On the biaxial strain in the (0001) plane required for a given volume per atom of Ba3SrNb2O9 (P6_3/mmc)

At what biaxial strain in the (0001) plane does the volume per atom of Ba3SrNb2O9 (P6_3/mmc) reach 17.70 Å³, to within 0.03 Å³? This question is addressed here by calculations with SevenNet-l3i5 in SevenNet. The set of settings at which calculations were possible is limited to 0, +1, +2 and +3 %.

The starting point is +3 %, for which the calculation returns 17.88 Å³.

Given that the present result is too high, and given that stretching a crystal usually gives it more volume, the appropriate next setting is +1 %. It gives 17.50 Å³.

A straight line through the last two results reaches the target at about +2.1 %. The nearest available setting is +2 %, which gives 17.69 Å³.

With this result inside the tolerance, the search is complete after three runs.